In this section, the strain along [010] under uniaxial stress was sought at which the minimum direct gap of Si2CO6 (C2) reached 6.741 eV to within 0.010 eV. The runs were made with PBE in GPAW 26.7.0. The atomic positions and cells had been relaxed with LDA before the present calculations were made. Only the settings -2.4, -1.2, 0, +1.2 and +2.4 % were open to calculation.

The value obtained in the first run, at 0 %, was 6.700 eV. As the result lay below the target and the direction was not yet known, a second run was made at +1.2 %. This gave 6.645 eV.

A straight line through the two most recent runs met the target at roughly -0.9 %. Since -1.2 % was the nearest available setting, it was taken next. It gave 6.746 eV. This result met the target of 6.741 eV within the tolerance, which ended the search after three runs.

The entries in the table below follow the sequence in which the calculations were performed.

| strain (%) | minimum direct gap (eV) |
|---|---|
| 0 | 6.700 |
| 1.2 | 6.645 |
| -1.2 | 6.746 |